Biaxial strain in the (111) plane as a control on the net spin moment per atom of Fe3Ni (Cu3Au type)

Our target is a net spin moment per atom of 1.39 μB for Fe3Ni (Cu3Au type), within 0.01 μB. We vary the biaxial strain in the (111) plane and calculate each setting with PBEsol in GPAW. We treat the settings as a discrete list: -3.6, -2.4, -1.2 and 0 %. A run at any value outside this list is not possible.

A first calculation at 0 % gives 1.51 μB. Our first choice is the setting at one end of the range, and the result is too high. Only one side is left to search. We continue with −1.2 %, which gives 1.39 μB. We are now within the tolerance, so no further run is needed. The search takes two runs in total.